Identification of a crystal with a given maximum zone-centre phonon frequency without LO shift among crystals of space group P-3m1

The question addressed was which of 11 crystals of space group P-3m1 attains a maximum zone-centre phonon frequency without LO shift of 281.80 cm⁻¹, within 10.00 cm⁻¹. The maximum zone-centre phonon frequency without LO shift was calculated successively for single candidates, using PBEsol with GPAW.

The table below gives the previously known mean atomic mass of each candidate.

```
candidate  mean atomic mass (u)
Al2Ru                        52
CrMoC2                       43
TiTa2                       137
Cs2NaF3                      58
Ge3SeS2                      60
Na3LiS4                      26
NaIrS2                       70
SrSn2Sb2                    114
Si3Sn                        51
Sr3SeO2                      62
Al2CuPt                      78
```

In earlier results for crystals of space group P-3m1, candidates with a higher mean atomic mass mostly showed a lower maximum zone-centre phonon frequency without LO shift. The search is directed accordingly.

Al2Ru was calculated first, yielding a maximum zone-centre phonon frequency without LO shift of 349.65 cm⁻¹. A result above the target was obtained, so Sr3SeO2 was selected, having a higher mean atomic mass of 62 u. The calculation gave 382.94 cm⁻¹. Against expectation, the value for Sr3SeO2 lies further from the target. Evidently the mean atomic mass does not determine the outcome alone. The search was continued. Since the last result was too high, a candidate with a higher mean atomic mass was taken. For Al2CuPt (78 u), 275.63 cm⁻¹ was obtained. This crystal is therefore the one that was sought, and the search is ended.